At which pressure does the volume per atom of Nb (bcc) come to 18.123 Å³, within 0.030 Å³? This is answered with calculations in VASP, using PBE. Calculations are available only at 0, 1.5, 3 and 6 GPa.

At 3 GPa, the first run gives 17.819 Å³. The current value is too low. From physics, pressure lowers the volume per atom. The search therefore moves to 0 GPa. This run gives 18.119 Å³. That meets the target of 18.123 Å³. No further runs are needed.